# Finding a crystal of the required maximum zone-centre phonon frequency without LO shift among crystals that contain arsenic

We are looking for a crystal with a maximum zone-centre phonon frequency without LO shift of 977.5 cm⁻¹, give or take 30.0 cm⁻¹, among 10 crystals that contain arsenic. Each candidate is calculated in turn with LDA, using CP2K. For each candidate, the mean nearest-neighbour distance from previous calculations is listed below.

| candidate | mean nearest-neighbour distance (Å) |
|---|---|
| GaBAsN (P-6m2) | 1.881 |
| GePbAsP (R3m) | 2.405 |
| Hg2AsBr (R3m) | 2.621 |
| GePbAs2 (R3m) | 2.485 |
| GaAs (R-3m) | 2.437 |
| BAsC2 (Pmm2) | 1.736 |
| Ga2InAs2P (I-4m2) | 2.435 |
| ZnPbAsP (P3m1) | 2.454 |
| Al2AsP (P-4m2) | 2.381 |
| InBAsP (Pmm2) | 2.182 |

The choice is steered by earlier results for crystals that contain arsenic, in which mean nearest-neighbour distance and maximum zone-centre phonon frequency without LO shift mostly move in opposite directions, a larger mean nearest-neighbour distance going with a lower maximum zone-centre phonon frequency without LO shift.

First up is Ga2InAs2P, which gives 344.1 cm⁻¹.

Too low. Moving to a smaller mean nearest-neighbour distance, we try BAsC2 (1.736 Å), which gives 983.7 cm⁻¹.

That matches the target of 977.5 cm⁻¹. Search closed after two runs.